We sought, among 16 crystals that contain oxygen, a crystal with a minimum direct gap of 3.221 eV, within 0.100 eV. The minimum direct gap was calculated for one candidate at a time with SCAN in VASP 6.6.1. The crystal structures had previously been relaxed with LDA.

The following table gives the known mean atomic mass for every candidate.

| candidate | mean atomic mass (u) |
|---|---|
| Zr3TiO8 (Pmm2) | 37 |
| ScTaO4 (P-4m2) | 48 |
| ZrTiO4 (Pc) | 34 |
| Ba2HfTiO6 (P4/mmm) | 60 |
| AlGaO3 (C2/m) | 29 |
| BaCO3 (R32) | 39 |
| Zn2SiO4 (I-42m) | 32 |
| TiSnPb2O6 (I4/m) | 68 |
| LiLaSb2O7 (I-4m2) | 46 |
| SiO2 (P4_32_12) | 20 |
| CaHfO2F2 (R3m) | 48 |
| TiSi2O6 (C222) | 22 |
| Mg2TiSn3O10 (Cm) | 38 |
| Hf3TiO8 (Pmm2) | 59 |
| ScInO3 (R3c) | 42 |
| TaNO (P2_1/c) | 70 |

The choice of the next candidate draws on earlier results for crystals that contain oxygen, in which a higher mean atomic mass was mostly accompanied by a smaller minimum direct gap. We began with TaNO, obtaining a minimum direct gap of 2.487 eV. The value lies below the target. The next candidate, Ba2HfTiO6, has a lower mean atomic mass of 60 u and yields 2.401 eV. For Ba2HfTiO6, the value departs from the target instead of approaching it. The mean atomic mass alone therefore does not account for the trend. Since the result is too low, a candidate with a lower mean atomic mass was selected, namely ScTaO4 (48 u), which gives 3.405 eV. Being above the target, this result points to a higher mean atomic mass. Hf3TiO8, with 59 u, was therefore calculated next and gives 3.274 eV. Its value matches the target of 3.221 eV within the tolerance, so this is the crystal being looked for.